A search over biaxial strain in the (100) plane for a chosen volume per atom of AgSbCl4 (C2/m)

The aim was to find the biaxial strain in the (100) plane at which the volume per atom of AgSbCl4 (C2/m) reached 27.805 Å³, within 0.040 Å³. This was done with PBE+D3(BJ) calculations in the unnamed code. The calculations were restricted to the settings 0, +1, +2 and +3 %, and no other values were accessible.

A first run was made at +2 % and gave 27.547 Å³. At this stage the result was too low. It is known that stretching a crystal usually gives it more volume, so the search moved to +3 %. There the value was 27.786 Å³. That value was close enough to 27.805 Å³, and no further runs were made. In total the search took two runs.